The task is to find, among 11 crystals of four elements, a crystal with a volume per atom of 23.5 Å³ within 0.7 Å³. We calculate one candidate after another with r2SCAN+rVV10, using VASP. We already know the mean atomic mass of all candidates, as the following table shows.

\begin{tabular}{lrr}
\hline
candidate & structure & mean atomic mass (u) \\
\hline
Nb2Mo2Te3Se5 & Pm & 96.28 \\
GaInAsP & P-4m2 & 72.61 \\
GaB3As2N2 & P3m1 & 35.00 \\
MgGeSn4O6 & Pmm2 & 55.65 \\
HfTi2GeO8 & Pmm2 & 39.57 \\
InB3As2N2 & P3m1 & 40.64 \\
TiSn3Se7S & Pm & 82.40 \\
Sn4TeSeS2 & Pm & 93.19 \\
Zr2HfTiO8 & I-42m & 44.73 \\
Co2NiPtGe4 & Pm & 82.77 \\
Sn3Bi6Te11Se & Cm & 147.27 \\
\hline
\end{tabular}

To choose the next candidate, I rely on earlier results for crystals of four elements: those with a higher mean atomic mass mostly have a larger volume per atom.

The first candidate is MgGeSn4O6, and its volume per atom is 16.5 Å³. Since the last value is too low, the next candidate is Co2NiPtGe4, with a higher mean atomic mass of 82.77 u. We obtain 13.8 Å³. For Co2NiPtGe4, the result departs from the target, which the rule of thumb does not predict. Other factors besides the mean atomic mass play a role, so we continue. Because the result is too low, we move to a higher mean atomic mass and choose Sn3Bi6Te11Se (147.27 u). Its result is 33.8 Å³. Since the last value is too high, the next candidate is Nb2Mo2Te3Se5, with a lower mean atomic mass of 96.28 u. We obtain 23.5 Å³. The search stops here, after four runs, because this crystal meets the target closely enough.